The task is to find, among 10 films that contain cadmium, a crystal whose ionisation energy is 6.857 eV within 0.070 eV. I run HSE06@PBE in GPAW 26.7.0 for one candidate after another. The crystal structures come from an earlier relaxation with PBEsol.

Before starting, I list the band gap of the candidates, which earlier calculations have already provided.

```
candidate	crystal structure	film	band gap (eV)
Cd5Te2S3(110)	–	10 Å, Te at the surface	1.6
MgCdSeS(11-20)	R3m	4.2 Å	3.5
Zn2CdSeS2(100)	Imm2	5.9 Å	2.9
Na2CdCl4(010)	Pbam	17.7 Å	5.2
ZnCdTeS(110)	–	9 Å, S at the surface	1.8
Cd2PbS3(100)	Imm2	6.3 Å	2.3
CaCd2Sb2(10-11)	P-3m1	10.6 Å	1.1
ZnCdO2(100)	Pmn2_1	8.5 Å	2.2
ZnCd3Se4(010)	Cm	6.3 Å	2.7
ZnCd2SeS2(100)	I-4m2	6.1 Å	2.5
```

To pick candidates, I rely on what earlier results show for films that contain cadmium: those with a larger band gap mostly have a higher ionisation energy.

I start with Cd2PbS3(100). The calculation gives 5.575 eV. Too low. The next candidate should have a larger band gap, so I pick MgCdSeS(11-20) (3.5 eV), which gives 6.862 eV. So this crystal is the one I wanted, and I stop here.